The aim is to find the strain along [0001] under uniaxial stress at which the density of NiSb (NiAs type) reaches 8.92 g/cm³, to within 0.01 g/cm³. Calculations with PBEsol in VASP are used for this. Runs can be performed only at -2, -1, 0, +1 and +2 %.

A first run at 0 % yields 8.90 g/cm³.
Because stretching a crystal usually lowers its density, a value that is too low points towards -1 %. That setting yields 8.93 g/cm³.
That is close enough to 8.92 g/cm³, and the search finishes here.
By interpolation between the runs, the setting for exactly 8.92 g/cm³ is about -0.67 %.